Target: a Fermi velocity of 3.93 ×10⁵ m/s for TaCoRhRu (Pmmm), within 0.01 ×10⁵ m/s. Variable: strain along [010] under uniaxial stress. Method: PBEsol in GPAW. Runs are available only at -3, -1.5, 0, +1.5 and +3 %.

First run, at 0 %: 3.79 ×10⁵ m/s.

The value is too low, and one run does not show the direction. A second run at +1.5 % gives 3.75 ×10⁵ m/s.

Moving the other way, to -1.5 %, gives 3.85 ×10⁵ m/s.

From a straight line through the two latest results, the target is expected near -3.9 %. At -3 %, the nearest setting available, the result is 3.93 ×10⁵ m/s.

The target is 3.93 ×10⁵ m/s, and this result is within tolerance. The search ends after four runs.